**Choosing among crystals that contain sulfur to match a set formation energy**

Which of 12 crystals that contain sulfur has a formation energy of -0.99 eV/atom, to within 0.04 eV/atom? Calculations with PBEsol in Quantum ESPRESSO 7.5, one candidate at a time, answer this. The following table lists the candidates together with their mean atomic mass, known beforehand.

```
candidate   structure  mean atomic mass (u)
Ba2Na2CS        P-6m2                 60.79
AlInCu2S4         I-4                 49.64
MgZn2S3         I-4m2                 41.87
NaNbSO2        P4/mmm                 35.99
ZrHf2GeS8         R3m                 64.78
Hg6Te3Se2S       P3m1                148.03
In2Se2S            Cm                 83.93
Rb2S3N2O3          Pm                 34.31
Zn4CdS5         I-4m2                 53.42
K2Ga2TeSO2       Pmm2                 51.16
CaLaNi2S6       Fm-3m                 48.87
SnPb7Se4S4       Cmmm                125.83
```

For crystals that contain sulfur, previous results suggest that the formation energy is usually higher when the mean atomic mass is higher. This steers the search.

1. The first candidate is Hg6Te3Se2S, and its formation energy comes out as -0.12 eV/atom.
2. This is above the target, so we move to a crystal with a lower mean atomic mass, namely ZrHf2GeS8 (64.78 u), which gives -0.98 eV/atom.

This is the crystal we were looking for, so the search ends here.